For ZnS (zinc blende), the mean nearest-neighbour distance should reach 2.327 Å, within 0.001 Å. The shear strain between [110] and [001] needed is found with Stillinger-Weber in LAMMPS 22 Jul 2025. Calculations are available only at 0, +1.5, +3 and +4.5 %.

Starting at 0 %, the value is 2.341 Å. At the first setting, which lies at one end of those available, the value is too high. It follows that the next candidate is +3 %. This run gives 2.332 Å. The last two runs, joined by a straight line, point to about +4.7 %. At +4.5 %, the nearest available setting, the value is 2.327 Å. This is within the tolerance, so the search ends after three runs.